**Search for a formation energy target among crystals that contain barium**

This section searches 10 crystals that contain barium for a formation energy of -2.03 eV/atom within 0.09 eV/atom, calculating one candidate after another with MACE-MPA-0 in MACE.

Values of volume per atom for the candidates, from earlier calculations:

| candidate | structure | volume per atom (Å³) |
|---|---|---|
| BaNaZrBiO6 | F-43m | 15.066 |
| BaSrAgSbO6 | I-4 | 14.884 |
| Ba2Sc4ZrNbO12 | Pm | 12.978 |
| BaTiTeO2 | I4mm | 19.124 |
| BaZrAl4Ge4 | P2/m | 21.995 |
| BaTi2PbO6 | Amm2 | 13.307 |
| BaSrHfTiO6 | P4/mmm | 13.652 |
| BaNaCeAsO6 | F-43m | 13.924 |
| Ba3HfTi2O9 | P4mm | 13.767 |
| Ba2ZrHfAs4 | P4mm | 31.402 |

Among crystals that contain barium, a larger volume per atom has in earlier results mostly gone with a higher formation energy. The choice of candidates follows this rule.

1. BaSrAgSbO6 is calculated first. Its formation energy is -1.84 eV/atom.
2. The result exceeds the target. The next candidate has a smaller volume per atom: Ba3HfTi2O9 (13.767 Å³), giving -3.31 eV/atom.
3. The value is below the target, which calls for a larger volume per atom. BaNaCeAsO6, at 13.924 Å³, gives -2.46 eV/atom.

No untried candidate has a volume per atom in the interval from 13.924 Å³ to 14.884 Å³, which is where the results and the search rule put the wanted crystal. The search therefore stops here, after three runs. Of the crystals computed, BaSrAgSbO6 came closest, with -1.84 eV/atom.